**On the biaxial strain in the (10-10) plane required for a given strain normal to the plane of TiC (P6_3/mmc)**

At what biaxial strain in the (10-10) plane does the strain normal to the plane of TiC (P6_3/mmc) reach 2.234 %, to within 0.200 %? This question is addressed here by calculations with PBEsol in VASP. The set of settings at which calculations were possible is limited to -2, -1, +1 and +2 %.

The starting point is −1 %, for which the calculation returns 1.108 %.

The search has so far produced a value that is too low. As a crystal that is stretched in a plane usually gets thinner across it, the next run is made at −2 %, which returns 2.168 %.

This lies within the tolerance around the target of 2.234 %, and the search ends after two runs.